Goal: a band gap of 1.10 eV, within 0.10 eV. Candidates: 15 crystals that contain cadmium. Method: r2SCAN in VASP 6.6.1, one candidate per run. The mean nearest-neighbour distance of every candidate is known from earlier calculations. Here they are.

```
candidate            mean nearest-neighbour distance (Å)
CdCu2S2 (I4/mmm)                                  2.5075
Cd3HgSe2S2 (Cm)                                   2.5873
CaMg2CdTe4 (Cm)                                   2.8348
Li2Ta2CdO7 (I4/mmm)                               2.0251
RbKCd2F6 (Fm-3m)                                  2.3897
CdBi2 (I4_122)                                    2.9956
GaCd2AgS4 (I-42m)                                 2.3867
ZnCdTe2 (R-3m)                                    2.9213
Mg2ZnCd2HgO6 (Cm)                                 2.0215
ZnCd3Te4 (Amm2)                                   2.7469
Zn2Cd4Se5S (P3m1)                                 2.5302
Zn4CdSe2S3 (R3m)                                  2.3830
LaCd4 (I4/mmm)                                    2.9360
MgCd (Fd-3m)                                      3.0166
Na2CdPb (F-43m)                                   3.1897
```

Earlier results for crystals that contain cadmium help here. In these, the band gap is mostly smaller when the mean nearest-neighbour distance is larger.

The first candidate is ZnCdTe2. Its band gap comes out as 0.00 eV. This is too low, so we need a smaller mean nearest-neighbour distance. Cd3HgSe2S2 has 2.5873 Å. Its result is 0.76 eV. From the last two results, a straight line points to a mean nearest-neighbour distance near 2.4379 Å. RbKCd2F6 is nearest among the rest, at 2.3897 Å. It gives 3.85 eV. Linear estimate for the mean nearest-neighbour distance: about 2.5656 Å. Nearest remaining candidate: Zn2Cd4Se5S, with 2.5302 Å. Result: 1.16 eV. The result meets 1.10 eV. This is the crystal we sought, found after four runs.